Biaxial strain in the (0001) plane needed for a chosen mean nearest-neighbour distance in Ga2Ge2Te5 (P-3m1)

The mean nearest-neighbour distance of Ga2Ge2Te5 (P-3m1) should come to 2.8641 Å, give or take 0.0020 Å. We vary the biaxial strain in the (0001) plane and compute the mean nearest-neighbour distance with rev-vdW-DF2 in VASP. We can only run the calculations at 0, +1, +2 and +3 %.

We start at 0 %. The result is 2.8410 Å.

So far the result is too low. We know that stretching a crystal usually moves its atoms apart. This points to +2 %, which gives 2.8652 Å.

That is close enough to 2.8641 Å. The search stops after two runs.

An interpolation between runs puts exactly 2.8641 Å at about +1.91 %.